**A search over crystals that contain tellurium for a target formation energy**

The goal is a formation energy of −0.9660 eV/atom, within 0.0400 eV/atom. The candidates are 15 crystals that contain tellurium. We compute them one by one using PET-OMAD-S in UPET 0.3.1.

For each candidate, the mean atomic mass is already known. Here it is:

```
candidate,structure,mean atomic mass (u)
ZnCd4Te3Se2,Imm2,105.58
Zn3CdTeS3,P3m1,66.54
Pb2TeS,C2/m,143.51
SnPb3Te2Se2,Cm,144.18
Hg5Te4Se,I4/mmm,159.23
Hg4TeSe2S,Cm,140.00
YTe,NiAs type,108.25
Ge2BiSbTe5,Cm,123.78
LiSbTe2,P-3m1,95.97
In2CdTe4,I-4,121.78
Sn5Pb5Te4S6,Cm,116.62
ZnTe,wurtzite,96.49
Hg6Te3SeS2,Pmmm,144.12
Mg3ZnTeSe2S,Amm2,56.99
InAgTeSe,P1,107.32
```

For crystals that contain tellurium, a higher mean atomic mass mostly goes with a higher formation energy. That is what earlier results show. So it guides which candidate we pick.

Take ZnTe first. It gives −0.4011 eV/atom. The value is above the target. Next comes a crystal with a lower mean atomic mass: Mg3ZnTeSe2S, at 56.99 u. Its result is −0.9530 eV/atom. This is close enough to −0.9660 eV/atom. So this crystal is the one we wanted.